## Pressure needed to reach a target change in volume per atom in Ru (hcp)

At which pressure does the change in volume per atom of Ru (hcp) reach -3.982 %, within 0.100 %? This is answered here by calculations with MACE-MPA-0 in MACE. For this question, results exist at 4, 8, 12 and 16 GPa only.

The first run, at 12 GPa, gives -3.043 %. This is too high, and with only one run it is not yet clear which way to go. A second run is therefore made at 16 GPa, giving -3.934 %. This meets the target within the tolerance, and the search stops after two runs.